The task is to find, among 12 crystals that contain oxygen, one whose bulk modulus equals 280.05 GPa within 5.00 GPa. Calculations with SevenNet-0 in SevenNet are done one candidate at a time.

The volume per atom of each candidate is known from earlier calculations. The values are listed below.

```
candidate,volume per atom (Å³)
SrHfO3 (cubic perovskite),14.204
Ba2CoReO6 (Fm-3m),13.753
IrO2 (Pa-3),10.011
Zn4SiGeO8 (I-4),12.228
ZrSeO (P4/nmm),15.377
Ba2NaRuO6 (Fm-3m),14.609
Sr4RuSbO8 (C2/m),14.884
HfGeO4 (Cmmm),11.201
Sc2SiGeO7 (Cm),12.336
Zn2CuGeO4 (R3m),12.498
CaZr4O8 (R-3m),15.599
La2AlInO6 (R-3),12.796
```

We draw on earlier results for crystals that contain oxygen. In these, a larger volume per atom usually comes with a lower bulk modulus. The search is guided accordingly.

1. A first calculation, for Sc2SiGeO7, gives a bulk modulus of 142.74 GPa.
2. The result lies below the target. We therefore turn to a crystal with a smaller volume per atom: HfGeO4, at 11.201 Å³. Its value is 206.51 GPa.
3. The value is too low. A smaller volume per atom is called for, so IrO2 comes next (10.011 Å³). The result is 276.94 GPa.

The search is complete after three runs. This is the crystal sought.